## Screening crystals that contain aluminium for a target Young's modulus

The task is to find, among 11 crystals that contain aluminium, a crystal with a Young's modulus of 62 GPa, within 8 GPa. Candidates are calculated one at a time with MACE-MPA-0 in MACE. The volume per atom of each candidate is known from earlier calculations and is listed below.

```
candidate    structure  volume per atom (Å³)
MgAl              R-3m                  19.6
Mn3Al2Co3N2       Pmmm                  10.7
Ti3Ta3Al2C4      P-3m1                  12.9
AlNi2W         Heusler                  12.9
Al4GaInN6           Cm                  11.6
Al2Ga2InSb5        R3m                  31.0
TaNb2AlCo8          Cm                  12.4
MnAlIn2O6        P-6m2                  11.7
TaAlSiC            R3m                  13.3
Al3Ni2Cu3        P-6m2                  13.2
TiAlCuRh         F-43m                  14.1
```

Among crystals that contain aluminium, those with a larger volume per atom have mostly had a lower Young's modulus in earlier results, and the search uses this as a guide. First, MnAlIn2O6 is calculated. Its Young's modulus is 179 GPa. Too high. Moving to a larger volume per atom, the next candidate is MgAl (19.6 Å³), with a result of 63 GPa. The search ends here, since this crystal meets the target within the tolerance.